The Young's modulus of ZrB2 (P6/mmm) is to be brought to 302.6 GPa, within 20.0 GPa, by a suitable choice of share of Zr replaced by Al. The calculations use PET-OMAD-S in UPET. For this question the available settings are 0, 33.3, 66.7 and 100 %. No other values can be computed.

The first run, at 66.7 %, gives 340.3 GPa. The value is too high, but one run alone does not show the direction. A run at 0 % follows and gives 463.1 GPa.

The last two results, joined by a straight line, reach the target at about 87 %. A run at 100 %, the nearest setting, gives 264.5 GPa. Since the results for 66.7 % and 100 % bracket 302.6 GPa but neither is within the tolerance, no available setting meets the target. The closest result, 340.3 GPa, comes from 66.7 %. A linear estimate between the two puts the target at approximately 83 %.